Task: find the share of Zn replaced by Cd that brings the band gap of MgZn3O4 (Cmc2_1) to 1.771 eV (tolerance 0.050 eV). Method: r2SCAN+rVV10, program: VASP 6.6.1. The geometries come from an earlier relaxation with r2SCAN. Runs can be carried out at 0, 16.7, 66.7, 83.3 and 100 % and at no other setting.

Starting at 83.3 % gives 0.849 eV. The value is too low, and the direction is not yet known. A second run at 100 % gives 0.811 eV. The value moved away from the target. Turning to the other side, to 16.7 %, gives 1.484 eV. The last step went the right way but not far enough, so the next run is at 0 %, further on. It gives 1.776 eV. This meets the target 1.771 eV within the tolerance. The search ends, having taken four runs.